Search among films that contain titanium for a target surface energy

Sought: a crystal among 8 films that contain titanium whose surface energy is 1.1 J/m², within 0.1 J/m². The surface energy is obtained with WC in SIESTA, for one candidate at a time.

For each candidate, the mean nearest-neighbour distance had already been calculated. These values are collected in the table below.

| candidate | crystal structure | film | mean nearest-neighbour distance (Å) |
|---|---|---|---|
| HfTiO4(100) | I-4m2 | 7.8 Å | 1.90 |
| TiPdSi2(010) | P2_1/m | 3.5 Å | 2.47 |
| TiO2(100) | rutile | 11.6 Å | 1.88 |
| TiWO4(100) | I-4m2 | 7.7 Å | 1.89 |
| TiSi(100) | Cmmm | 9.1 Å | 2.62 |
| TiAl2(001) | I4_1/amd | 18.1 Å | 2.72 |
| TiMoN(110) | I4_1md | 7.4 Å | 1.99 |
| Ti2O3(0001) | R-3c | 9.3 Å | 1.93 |

A trend known from earlier results for films that contain titanium was used: a larger mean nearest-neighbour distance mostly goes with a higher surface energy. TiO2(100) is calculated first. A surface energy of 0.9 J/m² is obtained. Since the value is too low, a candidate with a larger mean nearest-neighbour distance is chosen. TiMoN(110) (1.99 Å) gives 3.1 J/m². A straight line through the last two results puts the target at a mean nearest-neighbour distance of about 1.89 Å. Of the remaining candidates, TiWO4(100) comes closest with 1.89 Å, and it gives 1.1 J/m². The target of 1.1 J/m² is matched within the tolerance by this crystal, and the search was closed after three runs.